Searching crystals of space group P-3m1 for the desired shear modulus

This section follows a search through 13 crystals of space group P-3m1 for a shear modulus of 95 GPa, with a tolerance of 4 GPa, where each candidate was calculated in turn with PET-OMat-S in UPET.

Known from earlier work, the mean nearest-neighbour distance of each candidate appears in the table below.

| candidate | mean nearest-neighbour distance (Å) |
|---|---|
| Nb2AlAsS4 | 2.458 |
| Ti2RuC2N | 2.139 |
| Al6Co3Ni2Ag | 2.473 |
| Nb2InAsS4 | 2.537 |
| Zr4BS2N | 2.431 |
| Ba2CaSi6 | 2.696 |
| CoNi7Si4 | 2.331 |
| MgPb2SeS2 | 2.867 |
| MgPb2S3 | 2.828 |
| Hf2NbCN2 | 2.263 |
| BaCd2P2 | 2.810 |
| Ni3Pd | 2.516 |
| Nb2GaAsS4 | 2.516 |

Earlier results for crystals of space group P-3m1 show that those with a larger mean nearest-neighbour distance mostly have a lower shear modulus, and this guided the choice of candidates.

1. Nb2AlAsS4 is taken first, and its shear modulus comes to 38 GPa.
2. Being too low, the result leads to Ti2RuC2N, a candidate with a smaller mean nearest-neighbour distance of 2.139 Å. Its calculation gives 123 GPa.
3. A linear estimate based on the last two results suggests a mean nearest-neighbour distance of about 2.244 Å. The nearest remaining candidate is Hf2NbCN2, at 2.263 Å, with a result of 152 GPa.
4. The value for Hf2NbCN2 runs counter to the rule of thumb and moves away from the target, so the mean nearest-neighbour distance alone does not settle the matter, and the search continues. To bring the value down, the search moves to a larger mean nearest-neighbour distance and takes Zr4BS2N (2.431 Å), which gives 97 GPa.

This crystal meets the target within the tolerance and ends the search.